### Dependence of the maximum zone-centre phonon frequency without LO shift of MoP (WC type) on pressure

The target is a maximum zone-centre phonon frequency without LO shift of 429.78 cm⁻¹ ± 1.00 cm⁻¹ for MoP (WC type). The pressure is varied, and each setting is evaluated with PBEsol in VASP. Of all conceivable settings, runs are possible only at 0, 4, 6 and 8 GPa.

The first run, at 8 GPa, gave 435.86 cm⁻¹. A value that was too high was obtained with the first run, which used an extreme setting. Settings on one side only are left to be tried. 6 GPa was run next and yielded 429.67 cm⁻¹. The required value of 429.78 cm⁻¹ is reproduced within the tolerance. No further settings were tried. Interpolation between the runs indicates that exactly 429.78 cm⁻¹ would be reached at about 6.04 GPa.